Search over share of Ir replaced by Fe for a set mean nearest-neighbour distance in Ni4Ir5 (I4/mmm)

The target is a mean nearest-neighbour distance of 2.62 Å for Ni4Ir5 (I4/mmm), with a tolerance of 0.01 Å. The setting varied is share of Ir replaced by Fe. Each run is a MACE-MPA-0 calculation in MACE. The settings that can be computed are 0, 40, 60, 80 and 100 %.

The search starts at 80 %. The result there is 2.53 Å. This is too low. One run does not show which way to go, so a second run is made at 60 %. It gives 2.54 Å. The direction was right, the distance too short. A run at 0 % gives 2.62 Å. The search ends here, after three runs. The result is within the tolerance.

All runs described above are listed below in the order they were made.

| share replaced (%) | mean nearest-neighbour distance (Å) |
|---|---|
| 80 | 2.53 |
| 60 | 2.54 |
| 0 | 2.62 |